Identification among crystals that contain germanium of a crystal with a given formation energy

From a set of 14 crystals that contain germanium, a crystal with a formation energy of 0.163 eV/atom (tolerance 0.040 eV/atom) is sought. The calculations are carried out with SevenNet-0 in SevenNet 0.13.0, for one candidate at a time.

The table below shows the volume per atom of each candidate, as obtained in earlier calculations.

| candidate | volume per atom (Å³) |
|---|---|
| Ti2Ni2SiGe (Pmn2_1) | 13.608 |
| InGe (zinc blende) | 30.265 |
| Pd6Si2Ge (P-62c) | 14.926 |
| Si5GeSn2 (P-42m) | 23.804 |
| Nb2GeC (R-3m) | 14.678 |
| ZrHfGe2O6 (Pmm2) | 14.202 |
| Ga2GeS (I-42d) | 22.877 |
| Si9Ge (R3m) | 20.682 |
| Gd2SiGe (Amm2) | 23.065 |
| RuGe (CsCl type) | 14.343 |
| BePt2Ge (Heusler) | 14.082 |
| Mo2Si3Ge (Amm2) | 14.078 |
| Zr3Cu4Ge2 (P-62m) | 16.127 |
| SiGe4Pb3 (P3m1) | 28.004 |

The search is guided by earlier results for crystals that contain germanium: in these, a larger volume per atom is mostly accompanied by a higher formation energy.

The search begins with Pd6Si2Ge, for which the calculated formation energy is -0.635 eV/atom. Too low. The search turns to Ga2GeS, whose volume per atom of 22.877 Å³ is larger, and finds -0.309 eV/atom. This lies below the target. With its larger volume per atom of 28.004 Å³, SiGe4Pb3 is calculated next and gives 0.169 eV/atom. This is close enough to the target of 0.163 eV/atom, and the search concludes with this crystal after three runs.